The question addressed is which share of Ag replaced by Pt gives TaAg4 (I4/m) a bulk modulus of 153.9 GPa to within 7.0 GPa. The answer comes from a series of r2SCAN calculations in the unnamed code. No runs can be made between the listed settings, which are 0, 25, 50, 75 and 100 %.

The initial run is made at 0 % and returns 136.4 GPa. With the starting setting at the edge of what is available and its result below the target, the search can only proceed in one direction. It moves to 25 %, where the calculation returns 154.0 GPa. The value is close enough to the target, and the workflow ends the search at this point.